We looked for a formation energy of 0.364 eV/atom, within 0.020 eV/atom, among 9 crystals that contain nickel. One candidate at a time was calculated with PBEsol in VASP 6.6.1. The table below gives the known mean atomic mass for each candidate.

| candidate | structure | mean atomic mass (u) |
|---|---|---|
| Fe3CoNi7Pd | Pmm2 | 62 |
| NiAgRu6 | P-6m2 | 97 |
| Ni2CuSn | Pmm2 | 75 |
| Fe3CoNi4B4 | Amm2 | 42 |
| HfNiSi4 | R-3m | 58 |
| LiFeNi3AgO8 | R3m | 34 |
| Ni2Ru5Si2Ge2 | P3m1 | 75 |
| Co2Ni3Cu2 | Cm | 60 |
| CoNi3 | Cu3Au type | 59 |

The search is guided by a trend seen in earlier results for crystals that contain nickel. In these, a higher mean atomic mass is mostly accompanied by a higher formation energy. For the first candidate, Fe3CoNi7Pd, the formation energy came out as -0.055 eV/atom. The last result fell short of the target. We therefore moved to a higher mean atomic mass and calculated Ni2Ru5Si2Ge2 (75 u), obtaining -0.244 eV/atom. The value for Ni2Ru5Si2Ge2 moved away from the target, which the rule of thumb did not predict. Other factors besides the mean atomic mass are involved. Since the value was below the target, we chose a crystal with a higher mean atomic mass. The choice was NiAgRu6, at 97 u, which gave 0.368 eV/atom. It is therefore the crystal that was looked for. The search required three runs.